The question is which of 8 films with (11-20) faces reaches an electron affinity of 2.98 eV within 0.09 eV. Calculations with r2SCAN in the unnamed code address one candidate at a time. For each candidate, the band gap is already available from earlier calculations. Values are listed below.

```
candidate	crystal structure	film	band gap (eV)
Zn5Te4Se(11-20)	R3m	4.2 Å	2.880
SrTa2O6(11-20)	P-31m	7.9 Å	4.740
Cd2Hg2Te3Se(11-20)	R3m	6.9 Å	1.261
Si3GeSnC3(11-20)	P3m1	8.3 Å	0.350
Ga3InSb2As2(11-20)	P3m1	8.6 Å	1.291
MgZnSeS(11-20)	P3m1	10.1 Å	3.081
MgCN2(11-20)	P6_3/mmc	8.1 Å	3.640
Ca2BrCl3(11-20)	P-6m2	7.1 Å	4.825
```

Among films with (11-20) faces, a larger band gap mostly goes with a smaller electron affinity, according to earlier results. The search uses this. Si3GeSnC3(11-20) is calculated first: 4.26 eV. A candidate with a larger band gap should bring the value down. The next one is Zn5Te4Se(11-20), whose band gap is 2.880 eV, and it gives 2.81 eV. Below target. Ga3InSb2As2(11-20), whose band gap is smaller at 1.291 eV, gives 3.81 eV. The search ended without a match. The results so far and the search rule place the wanted band gap between 1.291 eV and 2.880 eV. No untried candidate falls in that range. The closest result was for Zn5Te4Se(11-20), at 2.81 eV.